At which pressure does the mean nearest-neighbour distance of Li3Sb (P6_3/mmc) come to 2.588 Å, within 0.005 Å? This is determined with PBE+D3 in SIESTA 5.4.2. The accessible settings are limited to 0, 1.5, 3 and 4.5 GPa.

The calculation at 0 GPa comes first and gives 2.664 Å. The current value is too high, and pressure usually brings the atoms closer together. Accordingly, 1.5 GPa is tried next and yields 2.624 Å.

From a straight line through the last two results, the target lies at about 2.9 GPa. We run at 3 GPa, the nearest setting available, and obtain 2.589 Å. This is within tolerance of the target, and the search ends.